## Screening crystals that contain zirconium for a given band gap

This section searches 15 crystals that contain zirconium for one with a band gap of 4.535 eV within 0.200 eV. Each candidate's band gap is calculated in turn with SCAN, using VASP 6.6.1. Note on method: the structures were relaxed with LDA ahead of, and independently of, the calculations reported here. The table below lists the known mean atomic mass of each candidate.

| candidate | structure | mean atomic mass (u) |
|---|---|---|
| Zr2GeSnO8 | Immm | 41.81 |
| Zr2HfS6 | P-3m1 | 61.48 |
| ZrSiN2O | Cm | 32.66 |
| Ba2CaZr4PbO12 | I4/mmm | 53.94 |
| Ba2ZrPbO6 | P4/mmm | 66.91 |
| Ba6ZrSnO2 | P4/mmm | 106.59 |
| Zr3TiO8 | Pmm2 | 37.46 |
| Zr3TiSe8 | Pmm2 | 79.44 |
| Zr3HfO8 | Pmm2 | 48.35 |
| ZrWSi4 | F222 | 64.57 |
| ZrHfN2 | P-6m2 | 74.43 |
| ZrTa3Si4 | Pmm2 | 93.30 |
| BaZr2PbO6 | P4/mmm | 62.30 |
| ZrO2 | P4_2/nmc | 41.07 |
| SrZrN2 | R-3m | 51.71 |

The choice is guided by earlier results for crystals that contain zirconium, in which a higher mean atomic mass usually accompanies a smaller band gap.

Ba6ZrSnO2 is taken first, and its band gap is 0.000 eV.

With the value below the target, a candidate with a lower mean atomic mass is needed, and Ba2CaZr4PbO12 (53.94 u) gives 3.990 eV.

Drawing a straight line through the two latest results gives a mean atomic mass of about 46.75 u. Zr3HfO8, with 48.35 u, is the nearest of those remaining and gives 4.676 eV.

With this the search is complete after three runs: this is the crystal required.